# Worked example: choosing from crystals of two elements by product of resistivity and mean free path

The task is to find, among 13 crystals of two elements, a crystal whose product of resistivity and mean free path is 5.911 ×10⁻¹⁶ Ω m² within 0.400 ×10⁻¹⁶ Ω m². Each candidate is calculated in turn with PBEsol, using VASP. Earlier calculations have provided the volume per atom for every candidate. These are collected in the following table.

| candidate | structure | volume per atom (Å³) |
|---|---|---|
| Ag5Sn | C2 | 17.569 |
| MgRu | WC type | 14.969 |
| CrFe | P4/nmm | 10.944 |
| InPt3 | Cu3Au type | 15.917 |
| NbMo3 | P2/m | 15.800 |
| Fe2P | antifluorite | 11.416 |
| Ti2In | P6_3/mmc | 17.878 |
| AlAg3 | Fm-3m | 16.257 |
| CoRu3 | R-3m | 12.716 |
| Lu4O | Pm-3m | 21.153 |
| LaNi2 | cubic Laves | 15.775 |
| YNi2 | cubic Laves | 14.709 |
| Ni2Rh | CdI2 type | 11.700 |

Among crystals of two elements, a larger volume per atom has mostly gone with a larger product of resistivity and mean free path in earlier results, and this guides which candidate to try.

Starting with LaNi2, the calculation gives 15.003 ×10⁻¹⁶ Ω m².

That is too high, so we turn to a crystal with a smaller volume per atom: CrFe, whose volume per atom is 10.944 Å³. It gives 5.809 ×10⁻¹⁶ Ω m².

This is the crystal we were looking for, so the search ends here.